# Screening of crystals that contain antimony for a target effective hole mass

The task is to find, among 9 crystals that contain antimony, one with an effective hole mass of 1.297 mₑ within 0.070 mₑ. Candidates are calculated one by one with PBE in GPAW. All structures come from an earlier relaxation with rev-vdW-DF2.

The band gap of each candidate is known from earlier calculations and is listed below.

| candidate | structure | band gap (eV) |
|---|---|---|
| ScGe2SbSe5 | P3m1 | 0.60 |
| Sn2SbS2Cl3 | Cmc2_1 | 0.83 |
| CuSn2SbCl8 | P4mm | 0.40 |
| ScGe2SbTe5 | P3m1 | 0.41 |
| Ge2Sb2S5 | P-3m1 | 0.38 |
| ScGe2SbS5 | P3m1 | 0.77 |
| Sn2SbS2Br3 | Cmc2_1 | 0.83 |
| YGe2SbTe5 | P3m1 | 0.50 |
| CuSn2SbBr8 | P4mm | 0.47 |

Earlier results for crystals that contain antimony show that those with a larger band gap mostly have a larger effective hole mass. This guides the choice among the candidates.

First comes Sn2SbS2Cl3. Its effective hole mass is 2.360 mₑ. The value is too high. With a smaller band gap of 0.50 eV, YGe2SbTe5 is next and gives 0.169 mₑ. To raise the result, a crystal with a larger band gap is taken: ScGe2SbS5 (0.77 eV). Its result is 1.248 mₑ. Its result meets the target of 1.297 mₑ within the tolerance, and the search among the crystals ends.